Using HSE06@PBE in GPAW, the minimum direct gap is calculated for candidates from a set of 9 crystals of space group P3_121, one after another, until one reaches 6.2 eV within 0.2 eV. Structural relaxation was done separately, with PBEsol, before the properties were calculated.

The table lists each candidate together with its mean atomic mass, which is already known.

| candidate | mean atomic mass (u) |
|---|---|
| GaAsO4 | 34.77 |
| CO2 | 14.67 |
| Al2O3 | 20.39 |
| AlBiO4 | 49.99 |
| SrLi2SiO4 | 24.20 |
| GaPO4 | 27.45 |
| BaZnO2 | 58.68 |
| BeF2 | 15.67 |
| SiSe2 | 62.01 |

For crystals of space group P3_121, earlier results show a general trend: where the mean atomic mass is higher, the minimum direct gap is mostly smaller. This trend guides the choice. The first candidate is BeF2, whose minimum direct gap comes out as 10.8 eV. Because the last result is too high, the search moves to a crystal with a higher mean atomic mass, namely AlBiO4 (49.99 u). The result is 2.9 eV. A linear estimate from the last two results suggests a mean atomic mass of roughly 35.65 u. The closest remaining candidate is GaAsO4 (34.77 u), which yields 5.2 eV. A straight line through the last two results places the target at a mean atomic mass of about 28.15 u. Of the remaining candidates, GaPO4 comes nearest, with 27.45 u, and it gives 6.7 eV. The interval from 27.45 u to 34.77 u is where, according to the results and the guiding rule, the mean atomic mass of the wanted crystal should lie. None of the candidates not yet computed falls inside it, and the search therefore ended without a result. Its closest approach was GaPO4, at 6.7 eV.